### Crystals that contain tellurium screened for a target density of states near the Fermi level

Among 8 crystals that contain tellurium, which one has a density of states near the Fermi level of 0.43 states/eV per atom, within 0.01 states/eV per atom? To answer this, we calculate the density of states near the Fermi level with AM05 in VASP, one candidate after another. Before these calculations, all structures were relaxed with r2SCAN. The table gives the mean atomic mass of each candidate. These values are known in advance.

| candidate | structure | mean atomic mass (u) |
|---|---|---|
| HfPdTe2S2 | P2/m | 100.70 |
| CdPb2Te2Se | I4/mmm | 143.50 |
| ZnPbTe2 | R-3m | 131.94 |
| Cs4Si3Te3 | Fmm2 | 99.87 |
| TiPdTe2S2 | P2/m | 78.93 |
| HgPb2Te2Se | I4/mmm | 158.19 |
| GaTlTeS | Fmmm | 108.44 |
| ZrPdTe2S2 | P2/m | 86.16 |

Earlier results suggest a rule that holds for crystals that contain tellurium. Where the mean atomic mass is higher, the density of states near the Fermi level is mostly lower. We follow this rule in choosing candidates.

A first calculation, for HgPb2Te2Se, gives a density of states near the Fermi level of 0.23 states/eV per atom. The value is too low. A lower mean atomic mass is called for, so HfPdTe2S2 comes next (100.70 u). The result is 0.31 states/eV per atom. Too low. We move to a lower mean atomic mass and select TiPdTe2S2, with 78.93 u. There the value is 0.50 states/eV per atom. Drawing a straight line through the last two points, we expect the target at a mean atomic mass of roughly 86.95 u. We take ZrPdTe2S2 (86.16 u), the nearest remaining. The result is 0.32 states/eV per atom. The search ends here without a match. The results so far, together with the rule that guided the search, place the wanted crystal at a mean atomic mass between 78.93 u and 86.16 u. None of the untried candidates lies in that range. The closest result was that of TiPdTe2S2, at 0.50 states/eV per atom.